Using VASP with PBEsol, runs at several values of the pressure are made until the mean nearest-neighbour distance of BeS (zinc blende) is within 0.0040 Å of 2.0742 Å. Runs are available only at the following settings: 0, 3, 6, 9 and 12 GPa.

The first run, at 9 GPa, gives 2.0410 Å.

At this point the value is too low. We know that pressure usually brings the atoms closer together. Following that, the next choice is 6 GPa, and the result is 2.0575 Å.

From a straight line through the two latest results, the target should be reached at roughly 3.0 GPa. At 3 GPa, the nearest setting available, the result is 2.0758 Å.

That is within the tolerance of the target, so the search ends after three runs in total.